At which biaxial strain in the (11-20) plane does the mean nearest-neighbour distance of GeSiC2 (R3m) come to 1.9456 Å, within 0.0010 Å? Calculations with GFN1-xTB in tblite answer this. The available settings are limited to -1, -0.5, 0, +0.5 and +1 %, and no runs are possible between or beyond them.

Starting at 0 %, the calculation gives 1.9421 Å. With the result too low, the choice of the next setting follows from the fact that stretching a crystal usually moves its atoms apart. Running +0.5 % gives 1.9463 Å. That is within the accepted range of the target, so the search finishes here. By interpolation between the runs, the setting for exactly 1.9456 Å is about +0.417 %.